Goal: the pressure at which the lattice parameter c of Sr2ZrHfO6 (Amm2) reaches 5.85 Å, within 0.01 Å. Calculations with PET-MAD-S 1.6 in UPET 0.3.1 answer this. The available settings are limited to 0, 2, 4 and 6 GPa.

At 0 GPa, the first run gives 5.88 Å. It is known that pressure usually shortens the lattice parameters. With the value too high, the next setting is 2 GPa, and it gives 5.85 Å. This is within tolerance of the target, so the search ends.